# Screening crystals of three elements by Debye temperature

The task was to find, among 10 crystals of three elements, one whose Debye temperature was 618.70 K within 10.00 K. Candidates were calculated one at a time with optB88-vdW in VASP. The table below lists the mean nearest-neighbour distance of each candidate from earlier calculations.

```
candidate              mean nearest-neighbour distance (Å)
Pb3SeS2 (P-3m1)                                      3.013
TaW2Mo (Heusler)                                     2.776
ZrPtSi (half-Heusler)                                2.658
Pb2TeSe (R-3m)                                       3.151
GaBP2 (P-4m2)                                        2.125
Sn2TeSe (R-3m)                                       3.083
AuPd2Sn (P4/mmm)                                     2.853
NbNiSi (half-Heusler)                                2.456
Ca3PbO (Pm-3m)                                       2.615
TaNiSi (half-Heusler)                                2.455
```

Earlier results for crystals of three elements showed that those with a larger mean nearest-neighbour distance mostly had a lower Debye temperature, and this guided the choice.

For the first candidate, AuPd2Sn, the Debye temperature came out as 178.08 K. To bring the value up, we picked TaNiSi, with a smaller mean nearest-neighbour distance of 2.455 Å, and obtained 355.03 K. Too low: the next choice was GaBP2, whose mean nearest-neighbour distance was smaller at 2.125 Å. The result was 613.24 K. With this result the crystal was identified, and the search was complete.